Solving for biaxial strain in the (100) plane: the volume per atom of Zr3Hf2MoN6 (Cm)

The task: find the biaxial strain in the (100) plane at which Zr3Hf2MoN6 (Cm) has a volume per atom of 11.410 Å³, to within 0.020 Å³. We compute with PBE in Quantum ESPRESSO 7.5. The set of possible settings consists of -2.25, -1.5, -0.75 and 0 % and nothing in between.

We begin with -0.75 %. The result is 11.504 Å³. The current result is too high. We use the fact that stretching a crystal usually gives it more volume and choose -2.25 % as the next setting. This run gives 11.304 Å³.

The linear estimate from the last two runs points to about -1.45 %. We run at -1.5 %, the closest available setting, and obtain 11.403 Å³. With this run the target 11.410 Å³ is met within the tolerance. The search is complete after three runs.